For NiSi2 (fluorite), the volume per atom is to be brought to 13.902 Å³, within 0.090 Å³, by choice of share of Ni replaced by Ru. Each run is a calculation with PBEsol in VASP. Admissible settings: 0, 50, 75 and 100 %. No intermediate values can be computed.

At 0 %, the first run yields 13.086 Å³. The first run lies at a limit of the range, and its result is too low. Only one direction is left. The run at 50 % gives 13.868 Å³. The result lies within the tolerance, and the search stops here, after two runs.